We want the in-plane stress of Mn5CdSe (P4/mmm) to be −1.64 GPa, give or take 0.30 GPa. The setting we change is the biaxial strain in the (001) plane. Each run is a PBEsol calculation in VASP. Pick from -1.6, -0.8, +0.8 and +1.6 %. Those are the only settings we can run.

First run: at +0.8 %, we get 1.42 GPa. With the value too high, we look to what we know: more stretching needs more tensile stress. This points to −1.6 %, which gives −3.04 GPa. The linear estimate from the last two runs is about −0.85 %. The nearest setting is −0.8 %. There we get −1.50 GPa. That falls within the tolerance. We are done after three runs.